# Finding the share of Pd replaced by Rh that gives Pd (fcc) a target volume per atom

This search asks at which share of Pd replaced by Rh the volume per atom of Pd (fcc) reaches 14.785 Å³, within 0.060 Å³. PBE calculations in VASP 6.6.1 answer it. Runs exist only at the following settings: 0, 25, 50 and 100 %.

At 0 %, the first calculation yields 15.293 Å³. A value that is too high at the outermost setting leaves only one direction open. The search therefore tries 50 % next and obtains 14.654 Å³.

Runs at 0 % and 50 % lie on either side of the target. The next run, at 25 % between them, returns 14.966 Å³. Between 25 % and 50 % the result passes the target of 14.785 Å³, but both values stay outside the tolerance and no further setting is available. The best result is 14.654 Å³, at 50 %. A straight line through the two results reaches the target at about 40 %.

The table below lists every run described above, in the order we made them.

```
share replaced (%)  volume per atom (Å³)
0                                 15.293
50                                14.654
25                                14.966
```